Which of 9 crystals that contain aluminium had a minimum direct gap of 0.90 eV, within 0.10 eV? The minimum direct gap was calculated for one candidate at a time with PBEsol+D3 in GPAW 26.7.0. Before these calculations, the crystal structures had been relaxed with PBE. For each candidate, the mean atomic mass was known beforehand:

| candidate | structure | mean atomic mass (u) |
|---|---|---|
| Mg2Al3GaO8 | C2/m | 23.4 |
| AlGaO3 | R3 | 28.9 |
| GaAlN2 | Pmn2_1 | 31.2 |
| Al4SbAs3 | Cm | 56.8 |
| AlGaO3 | R32 | 28.9 |
| Al4Sb3P | Amm2 | 63.0 |
| Al2InN3 | P-3m1 | 35.1 |
| Lu2AlGaO6 | Cm | 54.3 |
| AlIn3As2P2 | Amm2 | 72.9 |

Previous calculations on crystals that contain aluminium had shown a tendency for the minimum direct gap to be smaller when the mean atomic mass was higher. That tendency guided which candidate came next.

The search began with AlIn3As2P2, which gave 0.32 eV.

Since the value was below the target, Al4Sb3P was tried next, with a lower mean atomic mass of 63.0 u. The result was 0.28 eV.

Al4Sb3P went against the rule of thumb and moved the result away from the target. Other factors besides the mean atomic mass were at work, and the search continued. With the result too low, the next pick was Lu2AlGaO6, whose mean atomic mass was lower at 54.3 u. It gave 2.94 eV.

Joining the last two results with a straight line suggested a mean atomic mass near 61.0 u. Al4SbAs3, at 56.8 u, was the nearest remaining choice and gave 0.91 eV.

That was close enough to 0.90 eV, so this crystal was the one the search had been looking for. It took four runs.